**Finding the pressure that gives Cr (bcc) a chosen elastic constant C12**

Using PET-OMAD-S in UPET 0.3.1, I searched for the pressure at which Cr (bcc) has an elastic constant C12 of 156 GPa, with a tolerance of 2 GPa. The calculations were limited to the settings 0, 2, 4, 6 and 8 GPa. Any answer therefore refers to one of these values rather than to a point in between.

Starting at 2 GPa gives a value of 162 GPa. This is too high, and one run does not show which way to go, so a second run was made at 4 GPa. It gives 170 GPa. A straight line through the last two runs reaches the target at about 0.5 GPa. The nearest available setting is 0 GPa, which gives 155 GPa. This is within the tolerance, so the search ended here.